Pressure required for a target lattice parameter c in Ba2TaBiO6 (R-3)

At which pressure does the lattice parameter c of Ba2TaBiO6 (R-3) reach 14.415 Å, within 0.030 Å? This is answered with CHGNet 0.3.0 calculations in the chgnet package. The available settings are limited to 0, 3, 6, 9 and 12 GPa.

Starting at 3 GPa, the calculation gives 14.735 Å. Pressure usually shortens the lattice parameters. With the value too high, the next run uses 6 GPa and gives 14.595 Å.

A straight line through the last two runs reaches the target at about 9.9 GPa. The nearest available setting, 9 GPa, gives 14.422 Å. The target is 14.415 Å, and this result is within tolerance. The search ends after three runs.